Using LAK in VASP, the minimum direct gap is calculated for one candidate after another, in order to find which of 13 crystals of space group P4/nmm reaches 2.745 eV within 0.100 eV. Earlier calculations provide the volume per atom for every candidate, as shown below.

| candidate | volume per atom (Å³) |
|---|---|
| CsMnBi | 38.824 |
| NaZnAs | 20.550 |
| SrIBr | 39.374 |
| KMgAs | 26.768 |
| BaZnNF | 16.553 |
| KMgBi | 34.544 |
| PbClF | 20.794 |
| Pb2SeS | 29.742 |
| KMgP | 24.632 |
| RbMnBi | 35.697 |
| KMnBi | 32.995 |
| LaClO | 20.176 |
| KMgSb | 32.336 |

Among crystals of space group P4/nmm, the minimum direct gap has in earlier results mostly fallen as the volume per atom rises, and the search is guided accordingly.

The search begins with KMgSb. Its minimum direct gap is calculated to be 1.689 eV. The result lies below the target. The next choice is therefore KMgAs, whose volume per atom of 26.768 Å³ is smaller. Its result is 2.060 eV. To raise the result, the search moves to a smaller volume per atom: KMgP, with 24.632 Å³, gives 2.685 eV. KMgP meets the target with 2.685 eV, after three runs in total.